Calculations with PBEsol (GPAW) were used to establish which biaxial strain in the (010) plane brings the mean nearest-neighbour distance of AlCo (Cm) to 2.401 Å, with a tolerance of 0.002 Å. Runs are restricted to -2, -1, 0, +1 and +2 %.

A value of 2.451 Å is obtained in the first run, at +2 %. Given that stretching a crystal usually moves its atoms apart, and that the value so far is too high, the next setting is +1 %. It gives 2.439 Å. Joining the last two runs by a straight line gives an estimate of about −2.2 %, and the closest setting that can be used, −2 %, gives 2.402 Å. Since this is within the tolerance, no further runs are needed, and the search is complete after three runs.